Using PBE+D3(BJ) in VASP 6.6.1, we vary the biaxial strain in the (100) plane for HfTaSe4 (P2/m) until its mean nearest-neighbour distance comes to 2.6236 Å, within 0.0020 Å. We can run the calculations at -2.4, -1.2, 0, +1.2 and +2.4 %, and at no other settings.

The search begins with a run at +2.4 %, which gives 2.6278 Å.

Our value is too high. It is known that stretching a crystal usually moves its atoms apart. Following that, we try +1.2 % and obtain 2.6203 Å.

Between +1.2 % and +2.4 % the result crosses the target of 2.6236 Å, yet neither setting is close enough. The best we can offer is +1.2 %, which gives 2.6203 Å. Interpolating linearly between the two gives an estimate of about +1.7 %.